For Hf3TiNb2N6 (P-3m1), the biaxial strain in the (0001) plane is sought at which the volume per atom comes to 10.656 Å³ (within 0.010 Å³). The runs use PBEsol in VASP 6.6.1. The accessible settings are limited to -0.75, 0, +0.75 and +1.5 %.

At 0 % the first run gives 10.741 Å³.

So far the value is too high, and stretching a crystal usually gives it more volume. Hence the next run uses -0.75 %. Result: 10.653 Å³.

That is within the tolerance. The search stops here, after two runs.

Interpolating between the runs gives about -0.724 % for exactly 10.656 Å³.